Among 13 crystals of four elements, the search looks for one whose estimated Vickers hardness comes to 3.9 GPa, give or take 0.3 GPa, calculating candidates one by one with SevenNet-l3i5 in SevenNet 0.13.0.

What earlier calculations tell us about the formation energy of the candidates is summarised in this table.

| candidate | structure | formation energy (eV/atom) |
|---|---|---|
| Si4GeSnN8 | P1 | -0.577 |
| Al5GaSb3As3 | Pm | -0.289 |
| In7SbAs2P4 | Cm | -0.209 |
| AlGa2In2Sb5 | P1 | -0.136 |
| Al5InSb2As4 | C222 | -0.329 |
| SiGeSnN4 | I2_12_12_1 | -0.245 |
| GaB3Sb2P2 | R3m | 0.077 |
| Ga2InSbAs2 | P3m1 | -0.225 |
| Al7SbAs2P4 | Cm | -0.511 |
| In5SbAs3P | R3m | -0.191 |
| Al2GaB3N6 | P3m1 | -0.777 |
| Al5GaSbAs5 | Pm | -0.408 |
| Ga4In4As3P5 | Cm | -0.303 |

Earlier results for crystals of four elements offer a useful guide: among them, a higher formation energy mostly goes with a lower estimated Vickers hardness. That pattern shapes the choice of which candidate to try.

To start with, Al2GaB3N6 is calculated and gives 10.1 GPa. The value lies above the target. A higher formation energy is needed, and Al5GaSbAs5, with -0.408 eV/atom, gives 4.4 GPa. On a linear estimate from the last two results, the target lies at a formation energy near -0.376 eV/atom. Al5InSb2As4, with -0.329 eV/atom, is the closest of the remaining crystals and gives 3.7 GPa. That falls inside the tolerance, so this is the crystal the search set out to find.